**Searching crystals that contain lithium for a target formation energy**

Using r2SCAN+rVV10 in VASP 6.6.1, we go through 11 crystals that contain lithium one by one, looking for a formation energy of −0.7031 eV/atom within 0.0800 eV/atom. Below is the mean atomic mass for all candidates, known before the search starts.

| candidate | structure | mean atomic mass (u) |
|---|---|---|
| LiAgCl2 | R-3m | 46.4 |
| LiGa2Pt | Heusler | 85.4 |
| LiInSe2 | R-3m | 69.9 |
| LiTiO3 | P4mm | 20.6 |
| LiPd2Sn | Heusler | 84.6 |
| LiYSe2 | R-3m | 63.4 |
| LiMgBO3 | C2/c | 15.0 |
| LiNbO3 | P4mm | 29.6 |
| LiIn2Pt | Heusler | 107.9 |
| LiAuSn | P6_3/mmc | 107.5 |
| LiAl2Pt | Heusler | 64.0 |

Past results for crystals that contain lithium point the way: a higher mean atomic mass has mostly come with a higher formation energy, and the choice follows from that. First up is LiAl2Pt, with a formation energy of −0.8826 eV/atom. Below the target. LiPd2Sn has a higher mean atomic mass, 84.6 u, and gives −0.6616 eV/atom. This is the crystal we were looking for, so the search stops here.